# Target maximum instantaneous d-shell moment in crystals that contain cobalt

Which of 14 crystals that contain cobalt has a maximum instantaneous d-shell moment within 0.060 μB of 2.923 μB? Candidates are calculated one by one with PBEsol+DMFT in w2dynamics 1.1.5 on the bands of Quantum ESPRESSO 7.5. The calculations use geometries relaxed earlier with r2SCAN. The DMFT results are for the paramagnetic state at 600 K. Earlier calculations provide the maximum lasting d-shell moment of all candidates. They are collected in the table below.

| candidate | structure | max. lasting moment of a d shell (μB) |
|---|---|---|
| ZnAlFe2Co4 | P4/nmm | 2.51 |
| TiAl5Co | P4/mmm | 0.15 |
| Al2CoCu | Cmme | 0.04 |
| CoAuSn2 | P-3m1 | 0.17 |
| CoSi | CsCl type | 0.26 |
| CoPtF6 | R-3 | 2.90 |
| CaCo2Ge2 | I4/mmm | 0.11 |
| CoSi | Pnma | 0.19 |
| Fe2CoSn | F-43m | 2.56 |
| CoW | P4/mmm | 0.16 |
| Mn4Co8Pb3Sb | Pm-3m | 3.69 |
| CoPtSi | half-Heusler | 0.17 |
| FeCoRuGe | R-3m | 2.70 |
| Al7CoNi4Pt2 | Pm | 0.34 |

In earlier results for crystals that contain cobalt, the maximum lasting d-shell moment and the maximum instantaneous d-shell moment mostly rise together: a larger maximum lasting d-shell moment comes with a larger maximum instantaneous d-shell moment. This is used to select candidates. CaCo2Ge2 is calculated first and gives 1.392 μB. Since the value is below the target, a crystal with a larger maximum lasting d-shell moment is chosen next. This is Fe2CoSn (2.56 μB), which gives 2.758 μB. Fitting a straight line to the last two points gives a target maximum lasting d-shell moment near 2.86 μB. CoPtF6, with 2.90 μB, is the nearest candidate left and gives 2.917 μB. This is within the tolerance. The search ends after three runs with this crystal.